**Lattice parameter a of SiO2 (rutile) as a function of pressure**

This search uses PBE in VASP to find out at which pressure the lattice parameter a of SiO2 (rutile) comes to 4.1961 Å, within 0.0030 Å. Runs can be done only at 0, 3, 6, 9 and 12 GPa, and at no other settings.

We start at 12 GPa, which gives 4.1638 Å. 9 GPa comes next, because the value is too low and pressure usually shortens the lattice parameters. This run gives 4.1795 Å. Using a straight line through the two latest runs, the estimate is about 5.8 GPa. The nearest setting available is 6 GPa. Result: 4.1961 Å. This result is within tolerance, and the search is done.